This search looks for the biaxial strain in the (0001) plane that gives Sb2TeSeS (R3m) a density of 5.935 g/cm³, within 0.006 g/cm³. All runs use PBE+D3(BJ) in Quantum ESPRESSO 7.5. The available settings are -0.75, 0, +0.75 and +1.5 %. No others can be run.

The first run is at 0 %. It gives 5.971 g/cm³.

Current value: too high. Since stretching a crystal usually lowers its density, the search moves toward +0.75 %. The run at +0.75 % gives 5.931 g/cm³.

The value is within the tolerance. The target was 5.935 g/cm³. Runs made: two runs.

Interpolation between the runs puts exactly 5.935 g/cm³ at about +0.675 %.